## Searching among crystals of space group R-3m for a given density

This section searches 12 crystals of space group R-3m for a crystal with a density of 4.9 g/cm³, to within 0.1 g/cm³. Each candidate in turn is calculated in SIESTA with AM05. The table below lists the mean atomic mass of each candidate, which is already known.

| candidate | mean atomic mass (u) |
|---|---|
| K4HgAs2 | 72.4 |
| CoPdSi4 | 46.3 |
| MgAg | 66.1 |
| GaP | 50.3 |
| CaSnN2 | 46.7 |
| CaCN2 | 20.0 |
| CaSi2 | 32.1 |
| MgSiN2 | 20.1 |
| CoPtO2 | 71.5 |
| RbLaO2 | 64.1 |
| AlGa3H12 | 15.5 |
| Mg3ZnGe2O8 | 29.4 |

Earlier results for crystals of space group R-3m show that those with a higher mean atomic mass mostly have a higher density. This trend guides the choice of candidates.

For GaP, the first candidate, the calculation gives 4.0 g/cm³.

With the last value too low, MgAg is taken next, as its mean atomic mass (66.1 u) is higher. The calculation yields 6.0 g/cm³.

Drawing a straight line through the last two points, one expects the target at a mean atomic mass of roughly 57.4 u. The nearest remaining crystal is RbLaO2, with 64.1 u, which yields 5.4 g/cm³.

In this case the search yields no crystal that meets the requirement. According to the calculations and the rule that directed the choice of candidates, the mean atomic mass sought lies between 50.3 u and 64.1 u. None of the untried crystals has a value there. The closest of the results, 5.4 g/cm³, was obtained for RbLaO2 in the course of three runs.